Among 16 crystals that contain indium, the aim is a band gap of 3.37 eV (tolerance 0.10 eV). Candidates are calculated one by one using r2SCAN in VASP. Prior relaxation of the structures used PBE.

The following table gives the known mean atomic mass of every candidate.

\begin{tabular}{lr}
\hline
candidate & mean atomic mass (u) \\
\hline
Y4Sc2InBN8 (Pm) & 42.7 \\
GaInSbAs (R3m) & 95.3 \\
In2CuSnO6 (P-6m2) & 50.8 \\
Al2GaInO6 (R32) & 33.5 \\
In2Ag3Bi2 (C2/m) & 138.7 \\
Y2Zn8InAg (Pmmm) & 77.0 \\
Sc6InN7 (R-3m) & 34.5 \\
LiIn2Ru (Heusler) & 84.4 \\
ScGa2InO6 (R3) & 39.5 \\
CrInO3 (R3c) & 43.0 \\
Al2In5As3P4 (R3m) & 69.8 \\
Al2Ga2InAs2P3 (Cm) & 55.1 \\
Al5InAs3P3 (Cm) & 47.3 \\
In4SbAsP2 (Pmm2) & 89.7 \\
ZnIn2O4 (spinel) & 51.3 \\
Na5In3O4 (Cmmm) & 43.6 \\
\hline
\end{tabular}

Earlier results for crystals that contain indium show that a higher mean atomic mass mostly goes with a smaller band gap, which guides the choice of candidates. For Al2In5As3P4, the first candidate, the band gap comes out as 0.72 eV. This is too low, so a crystal with a lower mean atomic mass follows: Al2GaInO6, with 33.5 u. It gives 3.39 eV. This crystal meets the target of 3.37 eV within the tolerance, so the search stops here.